The aim is a density of 4.544 g/cm³ (tolerance 0.008 g/cm³) for AlGaAsN (P3m1), to be reached by varying the biaxial strain in the (0001) plane. Calculations use SevenNet-0 in SevenNet 0.13.0. Only the settings -1, 0, +1 and +2 % are admissible for the calculations.

A first calculation at 0 % returns 4.488 g/cm³. -1 % is chosen next because the value is too low and stretching a crystal usually lowers its density. This run gives 4.544 g/cm³. No further adjustment is required, as this result meets the tolerance.